Screening crystals of space group P3m1 that contain oxygen by elastic constant C12

Which of these 17 crystals of space group P3m1 that contain oxygen has an elastic constant C12 of 109 GPa, to within 4 GPa? We find out by calculating candidates one after another with SevenNet-0 in SevenNet. From earlier calculations, the candidates have the following values of formation energy:

```
candidate  formation energy (eV/atom)
In2CO                          −0.103
BaSiCO                         −0.871
ZnSnO2                         −1.187
GaCuO2                         −1.077
AlCuO2                         −1.661
La2LuYO6                       −3.481
LiGa2AgO4                      −1.421
MgZnCu2O4                      −1.248
ZrHfSnO6                       −2.753
ScGa2InO6                      −2.133
Zn5HgO6                        −1.232
MgCu3O4                        −0.995
ZrTiNbO6                       −2.835
LuYO3                          −3.577
La5YO9                         −3.466
ScInO3                         −2.468
MgZn2CdO4                      −1.628
```

The choice is guided by earlier results for crystals of space group P3m1 that contain oxygen, where a higher formation energy usually came with a lower elastic constant C12.

The first candidate is MgZnCu2O4, and its elastic constant C12 comes out at 117 GPa. The result is above target, so a higher formation energy is called for. GaCuO2 has −1.077 eV/atom and comes out at 107 GPa. This is the crystal we were looking for, so the search stops after two runs.